# Finding the pressure that gives SiGe2Sn (Pmm2) a wanted lattice parameter c

At which pressure does the lattice parameter c of SiGe2Sn (Pmm2) reach 5.7484 Å, within 0.0050 Å? To answer this, calculations with GFN1-xTB in tblite 0.8.0 are run at several settings. For this question we are restricted to runs at 0, 1, 2, 3 and 4 GPa.

We begin at 0 GPa, where the calculation yields 5.8100 Å. The result up to this point is too high. It is known that pressure usually shortens the lattice parameters, so the setting has to be shifted accordingly, and with 2 GPa the calculation gives 5.7572 Å.

The direction was correct but the step not large enough, so we continue to 3 GPa, which gives 5.7331 Å. The search ends without a suitable setting. The results for the neighbouring settings 2 GPa and 3 GPa lie on either side of the target of 5.7484 Å, but neither falls within the tolerance. The closer of the two is 2 GPa, with 5.7572 Å, and a straight line between the two results would reach the target at about 2.4 GPa.